Identifying a crystal with a given density among crystals of space group I4/mcm

We search 14 crystals of space group I4/mcm for one with a density of 9.2 g/cm³ to within 0.4 g/cm³. Candidates are calculated one after another using PET-OMat-S in UPET.

As a guide, the known values of the mean atomic mass are listed below for each candidate.

```
candidate  mean atomic mass (u)
GaInS2                    62.17
FeSb2                     99.79
Co2Ir                    103.36
Ta2Co                    140.28
Ta2Si                    129.99
Cr5SiB2                   38.71
Y5Pd2Bi                  108.29
AgSi2                     54.68
W2Si                     131.92
Co2Pd                     74.76
SrSnO3                    50.87
TlS                      118.22
BaZrO3                    55.31
CoSn2                     98.78
```

In crystals of space group I4/mcm, as earlier results show, those with a higher mean atomic mass mostly also have a higher density. The search is directed accordingly.

We start with W2Si, which gives 14.9 g/cm³.

Since the result is too high, the next candidate should have a lower mean atomic mass. We choose Co2Pd, with 74.76 u, and obtain 9.0 g/cm³.

This value agrees with the target of 9.2 g/cm³ within the tolerance, so this crystal is the one looked for.